# Setting the volume per atom of SiC (R3m) through the strain along [0001] under uniaxial stress

To find the strain along [0001] under uniaxial stress for which the volume per atom of SiC (R3m) is 10.430 Å³ (within 0.030 Å³), I ran a series of PBEsol calculations in VASP 6.6.1. Only 0, +1.5, +3 and +4.5 % can be used as settings.

A first run at 0 % results in 10.352 Å³. The value so far is too low. Since stretching a crystal usually gives it more volume, I moved to +3 %, which gave 10.610 Å³. A straight line through the last two runs reaches the target at about +0.9 %. The nearest available setting is +1.5 %, which gives 10.479 Å³. The search ends without a setting inside the tolerance. Settings 0 % and +1.5 % are neighbours and bracket the target of 10.430 Å³, yet both miss it. I report +1.5 % as the closest, giving 10.479 Å³, and a linear interpolation between 0 % and +1.5 % places the target at roughly +0.9 %.